### Search over biaxial strain in the (11-20) plane for a target maximum atomic spin moment in CoRh (R-3m)

For CoRh (R-3m), the biaxial strain in the (11-20) plane was sought at which the maximum atomic spin moment equals 1.614 μB to within 0.004 μB, using VASP 6.6.1 with PBEsol. Of all conceivable settings, runs are possible only at -3, -2, -1 and 0 %.

Starting at 0 % gave 1.670 μB. A value that was too high was obtained with the first run, which used an extreme setting. Settings on one side only are left to be tried. −1 % was run next and yielded 1.643 μB. Joining the last two results by a straight line puts the target at roughly −2.1 %. At −2 %, the nearest available setting, the result was 1.614 μB. This lies within the tolerance, and the search was completed.